At which pressure does the maximum atomic spin moment of FeNi4Ru3 (R-3m) reach 2.43 μB, to within 0.01 μB? Calculations with PBE in GPAW can answer that. The calculations can only be run at a fixed set of settings: 0, 2.5, 5 and 7.5 GPa.

The search opens at 0 GPa, with a result of 2.52 μB.

With the first run at a limit of the range and its value too high, the remaining candidates all lie on one side. Trying 5 GPa next gives 2.43 μB. Close enough: the search is complete.